Screening crystals that contain silicon for a target band gap

Which of these 14 crystals that contain silicon has a band gap of 4.707 eV, within 0.200 eV? The band gap is calculated with RPBE in GPAW, one candidate at a time. The structures used here come from an earlier relaxation with PBEsol. The candidates and their known values of mean atomic mass are listed below.

```
candidate   structure  mean atomic mass (u)
PdIrSi2        Pmn2_1                 88.70
TiNbSi2          Pmm2                 49.24
SiO2           P6_222                 20.03
TiSiC2            R3m                 24.99
HfSi3O8          P2/m                 32.56
PdPtSiGe           Pm                100.55
Si4Ge2SnC3       P3m1                 41.23
HfSiGeSnO8        I-4                 43.83
Hf3Si2GeN8         Pm                 55.45
SiGeO4         C222_1                 27.45
In2SiGeO7          Cm                 40.21
SiGe2SnO8          P1                 35.00
VPdSiGe            Pm                 64.52
PdPt3Si3Ge         Pm                106.07
```

For crystals that contain silicon, earlier results point to a rule: a higher mean atomic mass usually means a smaller band gap. That guides the choice of candidates.

Starting with SiO2, we get 5.875 eV. That is too high, so next comes a crystal with a higher mean atomic mass: SiGe2SnO8, at 35.00 u. It gives 3.534 eV. A straight line through the last two results puts the target at a mean atomic mass of about 27.50 u. Of the crystals left, SiGeO4 comes nearest (27.45 u) and gives 4.581 eV. This is the crystal the search was after, found after three runs.